Among 8 crystals of space group P-3m1 that contain oxygen, the aim is one with a minimum direct gap of 2.028 eV, give or take 0.070 eV. The minimum direct gap is calculated with HSE06@PBE in GPAW for one candidate after another. The structures themselves come from an earlier relaxation with rev-vdW-DF2. Known values of mean atomic mass for all candidates are collected below.

| candidate | mean atomic mass (u) |
|---|---|
| Mg3H4O5 | 13.1 |
| Cd3H4O5 | 35.1 |
| Lu2Ge2O5 | 63.9 |
| Y2Ge2O5 | 44.8 |
| In2Ge2O5 | 50.5 |
| Ga2Cd2O5 | 49.4 |
| WMoO4 | 57.3 |
| CdH2O2 | 29.3 |

Among crystals of space group P-3m1 that contain oxygen, a higher mean atomic mass has mostly gone together with a smaller minimum direct gap in earlier results, and that pattern guides the search.

First up is Mg3H4O5, with a result of 5.671 eV. Too high, then. Next is WMoO4, whose mean atomic mass of 57.3 u is higher, and it yields 2.010 eV. This crystal fits, and the search ends here.